This search goes through 16 films with (11-20) faces for a surface energy of 1.191 J/m², within 0.090 J/m². PET-OMat-S+D3(BJ) calculations in UPET treat one candidate at a time. Below is the mean nearest-neighbour distance for each candidate, as found in earlier calculations.

```
candidate            crystal structure   film  mean nearest-neighbour distance (Å)
In3SbP2(11-20)                    P3m1  8.7 Å                                 2.60
AlGa2Sb3(11-20)                   P3m1  6.6 Å                                 2.67
MgZnO2(11-20)                      R3m  9.7 Å                                 1.94
Al2GaAsP2(11-20)                  P3m1  7.9 Å                                 2.35
HgZnTe2(11-20)                     R3m  8.9 Å                                 2.66
AlN(11-20)                    wurtzite  9.4 Å                                 1.85
K5BrCl4(11-20)                    R-3m  4.6 Å                                 3.02
Ga2In3Sb2As3(11-20)                R3m  6.6 Å                                 2.60
ZnCdTe2(11-20)                    P3m1  9.0 Å                                 2.68
MgZnSe2(11-20)                    P3m1  8.2 Å                                 2.45
ZnGeO3(11-20)                      R3c  5.1 Å                                 1.88
Ca2TeSe(11-20)                     R3m  4.7 Å                                 2.80
GaP(11-20)                    wurtzite  9.6 Å                                 2.34
Al3In2AsP4(11-20)                  R3m  4.0 Å                                 2.36
Al2GaN3(11-20)                    P3m1  9.4 Å                                 1.86
Al2Ga3Sb5(11-20)                   R3m  6.5 Å                                 2.67
```

Earlier results for films with (11-20) faces show that those with a larger mean nearest-neighbour distance mostly have a lower surface energy. This guides the choice of candidate.

HgZnTe2(11-20) comes first. Its surface energy is 0.311 J/m². The result falls short of the target, so a crystal with a smaller mean nearest-neighbour distance follows. GaP(11-20), with 2.34 Å, gives 0.942 J/m². Below the target. ZnGeO3(11-20) has a smaller mean nearest-neighbour distance, 1.88 Å, and gives 1.219 J/m². The result lies within the tolerance, so this is the crystal being sought.